Which pressure puts the mean nearest-neighbour distance of IrSn2 (fluorite) at 2.733 Å, within 0.001 Å? Calculations with PBEsol in Quantum ESPRESSO settle it. Runs are only available at 0, 1, 2 and 3 GPa.

A first run at 0 GPa gives 2.746 Å. The value is too high, and since pressure usually brings the atoms closer together, the next run uses 2 GPa. It gives 2.733 Å. That is within the tolerance, so the search stops here.